We seek the share of Ti replaced by Zr at which HfTi3O8 (C222) has a formation energy of -3.459 eV/atom, to within 0.020 eV/atom, and determine it with PBEsol calculations in ABINIT 10.8.3. Calculations are available only at the following settings: 0, 33.3, 66.7 and 100 %.

A first calculation at 66.7 % yields -3.408 eV/atom. Since the value is too high and a single run gives no direction, a further run follows at 0 %. It gives -3.249 eV/atom. A linear estimate from the last two runs places the target near 88 %. We take the nearest available setting, 100 %, and obtain -3.507 eV/atom. Here the search finds no suitable setting. The target of -3.459 eV/atom falls between the results for 66.7 % and 100 %, yet both miss it by more than the tolerance. The best available choice is 100 %, with -3.507 eV/atom. Linear interpolation between the two results suggests the target would be met at about 84 %.